A density of 3.001 g/cm³, within 0.080 g/cm³, is sought among 10 crystals that contain magnesium. Candidates are calculated one after another with PBE+D3(BJ) in CP2K.

The mean atomic mass of each candidate is already known. It is listed below.

| candidate | mean atomic mass (u) |
|---|---|
| Mg2Cd3O5 (I-4m2) | 46.6 |
| MgAl2 (I4/mmm) | 26.1 |
| CaMg2 (P6_3/mmc) | 29.6 |
| SrMgF4 (P4/mmm) | 31.3 |
| BaMg2P2 (P-3m1) | 49.6 |
| LiMgAs (Pnma) | 35.4 |
| MgSnO2 (P2_1/m) | 43.8 |
| Mg3As2 (P-3m1) | 44.6 |
| LiMgSn (half-Heusler) | 50.0 |
| MgInS2I (P2/m) | 66.0 |

The search was guided by earlier results for crystals that contain magnesium. In these, the density is mostly higher where the mean atomic mass is higher. The first calculation, for Mg3As2, gives 3.510 g/cm³. The value is too high. The search moves to a lower mean atomic mass. LiMgAs, with 35.4 u, gives 3.057 g/cm³. The crystal meets the condition. The search took two runs.